**Screening crystals that contain sulfur for a chosen formation energy**

Let's find a crystal among 9 crystals that contain sulfur whose formation energy is -0.967 eV/atom, within 0.010 eV/atom. We run CP2K with rev-vdW-DF2 on one candidate at a time.

Each candidate's volume per atom is already known from earlier calculations, and the table collects them:

| candidate | volume per atom (Å³) |
|---|---|
| TaWS4 (Cm) | 18.41 |
| ZrW3Se2S6 (Imm2) | 19.73 |
| WMo3S8 (P6_3/mmc) | 17.87 |
| NbMoSe2S2 (R3m) | 19.99 |
| CdHg3TeS3 (Pmm2) | 23.30 |
| NbSnS4 (P2/m) | 22.05 |
| Mo2SeS3 (P3m1) | 18.67 |
| V2ReWS8 (Pmm2) | 17.40 |
| Li2Ga2Se3S (C2) | 22.86 |

Among crystals that contain sulfur, earlier results show that a larger volume per atom mostly comes with a higher formation energy. This guides which candidate we try next.

The first candidate is NbMoSe2S2, which gives -0.921 eV/atom. Too high. ZrW3Se2S6, whose volume per atom is 19.73 Å³, is smaller in volume per atom and gives -0.975 eV/atom. This is the crystal we were looking for, so the search ends here.